This search covers 14 crystals of space group I4/mmm. It looks for a mean nearest-neighbour distance of 2.81 Å, within 0.02 Å. Each run is a PBEsol calculation in GPAW for a single candidate.

The table lists the known mean atomic mass of each candidate.

```
candidate  mean atomic mass (u)
AlAg3                     87.65
NiCu3                     62.33
NbSi2                     49.69
GaFe3                     59.31
Nb2Cr2C3                  46.55
Co3NiSi8                  38.35
Al2Ga                     41.23
SrLi2Ga2                  48.19
Cu3Au5                   146.94
LaGe2                     94.72
Au2Sn                    170.88
TiGe2                     64.38
GaPb2                    161.37
CaFe2P2                   42.74
```

The choice of candidates relies on earlier results for crystals of space group I4/mmm. There, the mean nearest-neighbour distance mostly rises with the mean atomic mass. Those with a higher mean atomic mass mostly have a larger mean nearest-neighbour distance. The search starts with TiGe2. The calculated mean nearest-neighbour distance is 2.73 Å. Since the value is too low, AlAg3 follows. Its mean atomic mass of 87.65 u is higher. The calculation gives 2.81 Å. Its value meets the target of 2.81 Å within the tolerance. The search stops with this crystal.